Goal: find, among 12 crystals of two elements, a crystal whose Debye temperature is 1053.9 K within 30.0 K. Calculations use AM05 in SIESTA, one candidate at a time.

Below, each candidate with its mean atomic mass, which is known beforehand.

| candidate | mean atomic mass (u) |
|---|---|
| BP (zinc blende) | 21 |
| GaSb (wurtzite) | 96 |
| TiC (rock salt) | 30 |
| SrMg (CsCl type) | 56 |
| RuSi (P2_13) | 65 |
| TaGe (rock salt) | 127 |
| Mg2Si (antifluorite) | 26 |
| Nb2O5 (C2/m) | 38 |
| AlNi (R-3m) | 43 |
| NbAs (I4_1md) | 84 |
| Ti2Ni (antifluorite) | 51 |
| TiN (rock salt) | 31 |

Previous data on crystals of two elements link a higher mean atomic mass to a lower Debye temperature in most cases, and that steers which candidate comes next.

The search starts with Mg2Si, whose Debye temperature comes out at 571.7 K. Since this falls short, a candidate with a lower mean atomic mass is chosen: BP (21 u), which returns 1051.3 K. This is the crystal we were looking for, so the search stops here.